Finding the share of Ga replaced by In for a target volume per atom in GaAlP2 (R3m)

At which share of Ga replaced by In does the volume per atom of GaAlP2 (R3m) come to 22.62 Å³, within 0.10 Å³? This is answered with calculations in VASP, using PBE. We can run calculations at the following settings only: 0, 33.3, 66.7 and 100 %.

At 0 %, the first run gives 20.86 Å³.

The first run was made at a setting at one end of the range, and its value was too low, so only settings on one side remain. The next run therefore uses 66.7 %, which gives 22.56 Å³. The result lies within the tolerance. The search took two runs in total.